The question addressed by these r2SCAN calculations in GPAW 26.7.0 is at which biaxial strain in the (111) plane the strain normal to the plane of CdTe (rock salt) equals 1.65 %, within a tolerance of 0.20 %. Runs can be performed at -1.5, -0.75, +0.75 and +1.5 %, and at no settings in between.

At +1.5 %, the first calculation gives a value of -1.50 %. At this point the result is too low. It is known that a crystal that is stretched in a plane usually gets thinner across it. This points the search toward +0.75 %, where the value is -0.77 %. A linear estimate from the last two results places the target near -1.74 %, so the next run is at -1.5 %, the closest available setting. It yields 1.57 %. The result lies within the tolerance, and the search is complete after three runs.

The following table gathers every run from the preceding description, in chronological order.

```
strain (%)  normal strain (%)
1.5                     -1.50
0.75                    -0.77
-1.5                     1.57
```